At what biaxial strain in the (001) plane does the band gap of Si3GeO8 (Cmmm) reach 3.671 eV, within 0.010 eV? We answer this with calculations using PBEsol in VASP 6.6.1. Only the following settings are available for runs: 0, +0.8, +1.6 and +2.4 %.

At 0 %, the starting point, the result is 3.851 eV. The result at the extreme setting exceeds the target, which leaves settings on a single side. Of these, +1.6 % is the next to run, and it returns 3.667 eV. The value falls within the tolerance, so no further runs are needed. In all, the search took two runs.